### Finding the biaxial strain in the (001) plane at which TiO (C2/m) has the desired volume per atom

For TiO (C2/m), the biaxial strain in the (001) plane is sought at which the volume per atom equals 10.453 Å³ to within 0.020 Å³. The calculations use LDA in SIESTA. Runs can be carried out at the following settings only: -1, 0, +1 and +2 %.

Starting at 0 %, the result is 10.191 Å³. As stretching a crystal usually gives it more volume, and the present result is too low, the setting +1 % lies on the appropriate side. Its run gives 10.314 Å³.

A straight line through the last two runs reaches the target at about +2.1 %. The nearest setting available is +2 %, which gives 10.442 Å³. This is within the tolerance, and the search ends here.